BaCl2 (Pnma): matching a target band gap through the biaxial strain in the (100) plane

Our goal was a band gap of 6.16 eV, within 0.01 eV, for BaCl2 (Pnma). The question was which biaxial strain in the (100) plane gave this, and we found out by calculation with HSE06 in Quantum ESPRESSO 7.5. As a first step, done beforehand, the crystal structures had been relaxed with PBEsol. We restricted ourselves to -2.25, -1.5, -0.75 and 0 %, because no calculations could be carried out at any other setting.

As a starting point we chose 0 %. The result was 6.27 eV. We had started at one end of the range, and the result there was already too high. Because no setting lay further out on that side, the search could only continue in the other direction. The next run used −0.75 % and returned 6.22 eV.

A straight line through the last two runs reached the target at about −1.65 %. The nearest setting available was −1.5 %, which gave 6.16 eV. The value lay within the tolerance, and the search was complete after three runs.